# Selecting from point defects in crystals that contain lithium by substitution energy

We search 14 point defects in crystals that contain lithium for a substitution energy of 1.775 eV, within 0.200 eV, calculating one candidate at a time with PBEsol in VASP. The following table gives the change in volume per atom of every candidate, as found in earlier calculations.

```
candidate   crystal structure                      defect  change in volume (%)
LiGaPb2O6               P-31m  In-doped, cell of 30 atoms                 -0.71
LiGaPdCl6               P-31c  Si-doped, cell of 36 atoms                 -0.19
Ca2LiTl               Heusler  Zn-doped, cell of 32 atoms                 -0.65
BaLiF3       cubic perovskite  Zn-doped, cell of 40 atoms                  2.80
LiLaSb2                P4/nmm  Ba-doped, cell of 32 atoms                  1.39
LiTlNi2              P6_3/mmc  Ag-doped, cell of 24 atoms                  1.51
SrLiTiH6                F-43m  Pt-doped, cell of 36 atoms                 -1.45
LiAg3O2                  Ibam  Zn-doped, cell of 24 atoms                  2.41
Li3BN2               I4_1/amd   C-doped, cell of 24 atoms                  2.94
LiMoC2                   R-3m  Ti-doped, cell of 28 atoms                  0.07
Li2AlGaO4                C2/m  Zn-doped, cell of 32 atoms                  0.26
LiCdPt6                P4/mmm  Ag-doped, cell of 32 atoms                 -0.45
Li2Cr3TeO8               R-3m   W-doped, cell of 28 atoms                  3.43
LiGaO2                   R-3m   N-doped, cell of 28 atoms                  0.85
```

To decide which candidate to try, we rely on earlier results for point defects in crystals that contain lithium, in which those with a larger change in volume per atom mostly also have a higher substitution energy.

Ba-doped LiLaSb2 is calculated first, and its substitution energy is 1.247 eV.

That is too low, so the next candidate should have a larger change in volume per atom: Ag-doped LiTlNi2, with 1.51 %, which gives 0.768 eV.

The result for Ag-doped LiTlNi2 moved away from the target, against the rule of thumb, so the change in volume per atom is not all that counts. The search continues nonetheless. Since the result is below the target, we turn to a crystal with a larger change in volume per atom, namely Zn-doped BaLiF3 (2.80 %). It gives 5.941 eV.

That is too high, so the next candidate should have a smaller change in volume per atom: Zn-doped LiAg3O2, with 2.41 %, which gives 1.796 eV.

We have therefore found the crystal in question and can stop here.